### A target bulk modulus among crystals with the half-Heusler structure

Which of the 10 crystals with the half-Heusler structure has a bulk modulus of 61.24 GPa, within 4.00 GPa, is found by calculating candidates in turn with PET-OMat-S in UPET 0.3.1. Earlier calculations give the mean nearest-neighbour distance for each candidate, as listed below.

```
candidate  mean nearest-neighbour distance (Å)
NbNiSi                                   2.457
GdNiSb                                   2.773
ZrCoAs                                   2.527
MgAuSn                                   2.823
VOsSb                                    2.635
MgCuSn                                   2.699
CaCuBi                                   2.903
TmNiAs                                   2.613
InAgAu                                   2.823
TiPtSi                                   2.553
```

Among crystals with the half-Heusler structure, a larger mean nearest-neighbour distance has mostly gone with a lower bulk modulus in earlier results. The search uses this as a guide.

GdNiSb is calculated first and gives 85.78 GPa.

Since the value exceeds the target, we move to a larger mean nearest-neighbour distance and take MgAuSn, whose mean nearest-neighbour distance is 2.823 Å. The result is 62.47 GPa.

The tolerance is met, and the search ends with this crystal.